## Which of the crystals that contain zirconium meets a target elastic constant C11

Which of 11 crystals that contain zirconium has an elastic constant C11 of 115.18 GPa, within 10.00 GPa? The elastic constant C11 is calculated with PET-OMat-S in UPET 0.3.1, one candidate at a time.

Here is the formation energy for each candidate, taken from earlier calculations.

| candidate | formation energy (eV/atom) |
|---|---|
| BaSc2Zr (P-6m2) | 0.27 |
| ZrHf6C4N3 (R3m) | -1.38 |
| ZrTiGe (P4/nmm) | -0.45 |
| Mg2ZrSnS6 (R3) | -1.09 |
| ZrHfCrN3 (I4mm) | -1.34 |
| ZrMoN2 (R-3m) | -1.00 |
| Zr6GaTe2 (P-62m) | -0.60 |
| ZrTiSiN (R3m) | -1.09 |
| Zr2SiGeS2 (P-4m2) | -1.19 |
| ZrHfAlNi (F-43m) | 0.02 |
| Zr3WN4 (Pm-3m) | -1.30 |

Earlier results for crystals that contain zirconium show that those with a higher formation energy mostly have a lower elastic constant C11, which helps guide the choice. We start with ZrHf6C4N3. Its elastic constant C11 comes out at 451.28 GPa. Too high, so the next pick has a higher formation energy. That is ZrHfAlNi, at 0.02 eV/atom, and it comes out at 102.60 GPa. The result is below the target. Moving to a lower formation energy, we try ZrTiGe (-0.45 eV/atom), which gives 122.13 GPa. This crystal meets the target, so the search is done.